Goal: among 13 crystals that contain palladium, one with a maximum zone-centre phonon frequency without LO shift of 281 cm⁻¹, within 3 cm⁻¹. I run MEAM in LAMMPS 22 Jul 2025 on the candidates one after the other. Earlier calculations give the following mean nearest-neighbour distances for the candidates:

```
candidate  structure  mean nearest-neighbour distance (Å)
Pd4Mo           I4/m                                2.749
NiPd            C2/m                                2.587
Ni3Pd          Fm-3m                                2.502
Ni5Pd2          C2/m                                2.568
Co5Pd3         P-6m2                                2.534
FePd       CsCl type                                2.574
Ni3Pd2        I4/mmm                                2.548
Cu4Pd           I4/m                                2.559
Ni4Pd           R-3m                                2.509
FePd            P3m1                                2.599
V4Pd5         I4/mmm                                2.701
Ni7Pd           P2/m                                2.501
CuPd       CsCl type                                2.546
```

From what I have seen before for crystals that contain palladium, the maximum zone-centre phonon frequency without LO shift tends to fall as the mean nearest-neighbour distance rises. I pick candidates on that basis.

The first candidate is Ni5Pd2, and its maximum zone-centre phonon frequency without LO shift comes out as 259 cm⁻¹.

Below target. Next candidate: Co5Pd3, mean nearest-neighbour distance 2.534 Å, which is smaller. It gives 295 cm⁻¹.

By a straight line through the last two points, the target lies at a mean nearest-neighbour distance of about 2.547 Å. Of the candidates left, Ni3Pd2 is closest with 2.548 Å. It gives 282 cm⁻¹.

This is within tolerance, so the search ends here after three runs.